# Strain normal to the plane of TaMo2N3 (P-3m1) as a function of biaxial strain in the (10-10) plane

At which biaxial strain in the (10-10) plane does the strain normal to the plane of TaMo2N3 (P-3m1) reach 0.669 %, to within 0.100 %? Calculations with PET-OMat-S in UPET 0.3.1 answer this. No setting other than -1.5, -0.75, +0.75 and +1.5 % can be run.

At +0.75 %, the first calculation gives -0.583 %. -1.5 % is tried next because the value so far is too low and a crystal that is stretched in a plane usually gets thinner across it. The result is 1.400 %. On a linear estimate the target lies at about -0.67 %. The nearest setting that can be used is -0.75 %. It gives 0.668 %. That meets the target of 0.669 % within the tolerance, so no further runs are needed.